Here we look for a crystal with a mean nearest-neighbour distance of 2.58 Å, within 0.01 Å, among 9 crystals that contain mercury. One candidate at a time is calculated with AM05 using SIESTA. The following table shows the mean atomic mass of each candidate, known in advance.

```json
[
  {"candidate": "Mg3Hg4Se5S2 (R3m)", "mean atomic mass (u)": 95},
  {"candidate": "ZnHg4Te5 (I-4m2)", "mean atomic mass (u)": 151},
  {"candidate": "HgTe (zinc blende)", "mean atomic mass (u)": 164},
  {"candidate": "KHgAs (P6_3mc)", "mean atomic mass (u)": 105},
  {"candidate": "Hg2TeS (P3m1)", "mean atomic mass (u)": 140},
  {"candidate": "Hg3Te2Se (P-3m1)", "mean atomic mass (u)": 156},
  {"candidate": "Mg3Hg3SeS5 (Cm)", "mean atomic mass (u)": 76},
  {"candidate": "Hg2TeS (R3m)", "mean atomic mass (u)": 140},
  {"candidate": "ZnCdHg3Te4Se (Cm)", "mean atomic mass (u)": 137}
]
```

Among crystals that contain mercury, those with a higher mean atomic mass have mostly shown a larger mean nearest-neighbour distance in earlier results. That rule guides the choice here.

We begin with ZnCdHg3Te4Se. Its calculated mean nearest-neighbour distance is 2.71 Å.

Because the result is too high, we choose Mg3Hg4Se5S2, whose mean atomic mass of 95 u is lower. Its result is 2.59 Å.

Here we have found the crystal we wanted, after two runs.